The question here is at which strain along [100] under uniaxial stress the volume per atom of Rb2Sn2O5 (P4/mmm) reaches 16.96 Å³, within 0.01 Å³. I answered it with PBE calculations in VASP 6.6.1. Runs are possible only at the following settings: -2.4, -1.2, 0, +1.2 and +2.4 %.

I started at +2.4 %. This gives 17.05 Å³.
So far the result is too high. Since stretching a crystal usually gives it more volume, the next setting should be +1.2 %. The run with +1.2 % gives 17.00 Å³.
The last two runs define a straight line. This line reaches the target at roughly +0.2 %. The run at the nearest setting, 0 %, gives 16.96 Å³.
The result matches 16.96 Å³ within the tolerance. So the search stops after three runs.

All runs are collected in the following table. They appear in the order in which they were done.

| strain (%) | volume per atom (Å³) |
|---|---|
| 2.4 | 17.05 |
| 1.2 | 17.00 |
| 0 | 16.96 |